### Progress on adjusting strain along [111] under uniaxial stress to bring the maximum zone-centre phonon frequency without LO shift of Si (diamond) to a target value

Using PBE in CP2K 2026.2, we search for the strain along [111] under uniaxial stress that brings the maximum zone-centre phonon frequency without LO shift of Si (diamond) to 507.40 cm⁻¹, accepting any result within 0.70 cm⁻¹. The available settings are -2, -1, 0, +1 and +2 %, and any answer must come from this list.

At 0 %, the starting point, the result is 509.19 cm⁻¹. The value is above the target. With only one point we cannot yet see the direction, so the next run was at +2 %, giving 505.65 cm⁻¹. Taking a straight line through the last two runs, we expect the target near +1.0 %. The run at +1 %, the nearest setting available, gives 507.50 cm⁻¹. The value is within the tolerance, and we stopped the search at this point, after three runs in total.